Selecting, from crystals that contain indium, a crystal of given effective hole mass

Which of 10 crystals that contain indium has an effective hole mass of 2.80 mₑ, within a tolerance of 0.10 mₑ? To answer this, the effective hole mass of individual candidates is calculated in turn with RPBE in GPAW. Structural relaxation had been carried out beforehand with PBE, and the resulting structures were used without further change. Values of the minimum direct gap, obtained in earlier calculations, are available for all candidates and are given below.

```
candidate            minimum direct gap (eV)
Ga2In4AsP5 (Pm)                          0.5
Sc3InO6 (Cm)                             3.7
LiInS2 (R3m)                             0.8
Al3InO6 (Cm)                             2.7
Li2In2SiGe3O12 (P1)                      3.0
ScAlGaInN4 (Cm)                          2.0
YScAlInN4 (Cm)                           1.7
AlGaInP3 (Cm)                            1.6
CsInTeSe (Fmmm)                          1.7
Y3Sc2InN6 (P3m1)                         1.1
```

The choice of candidates draws on earlier results for crystals that contain indium, which indicate that a larger minimum direct gap mostly goes together with a larger effective hole mass.

The calculation for CsInTeSe, taken first, gives 0.62 mₑ. The result is below the target, which points to a crystal with a larger minimum direct gap. For Li2In2SiGe3O12, with a minimum direct gap of 3.0 eV, the value obtained is 2.84 mₑ. This crystal is therefore the one that was sought, and the search ends after two runs.